The question for InN (wurtzite) is at which biaxial strain in the (0001) plane its volume per atom reaches 16.2 Å³, within 0.1 Å³. I am answering it with PBE+D4 calculations in CP2K 2026.2. I have set up calculations at -3, -1.5, 0, +1.5 and +3 % only. Settings between these values are not possible.

My first calculation was at 0 %. The result is 15.9 Å³. The value so far was too low. Since stretching a crystal usually gives it more volume, I moved to +3 %, on the side this points to, and obtained 16.5 Å³.

The linear estimate from the last two runs is about +1.5 %. At +1.5 %, the nearest setting I can use, the result is 16.2 Å³. This is within the tolerance, so I stopped the search after three runs.

The table below lists all the runs I have described so far, in the order I made them.

```
strain (%)  volume per atom (Å³)
0                           15.9
3                           16.5
1.5                         16.2
```